### Finding the biaxial strain in the (0001) plane that gives NaCNO (R3m) a chosen volume per atom

At which biaxial strain in the (0001) plane does the volume per atom of NaCNO (R3m) equal 13.7 Å³, within 0.1 Å³? Calculations with r2SCAN in GPAW settle it. Settings are fixed in advance. They are -1.2, 0, +1.2 and +2.4 %, and runs are possible at these only.

First run: at 0 %, the value is 13.9 Å³. So far the result is too high. Since stretching a crystal usually gives it more volume, the search moves to -1.2 %. That run gives 13.7 Å³. The result meets the target of 13.7 Å³ within the tolerance. The search stops after two runs.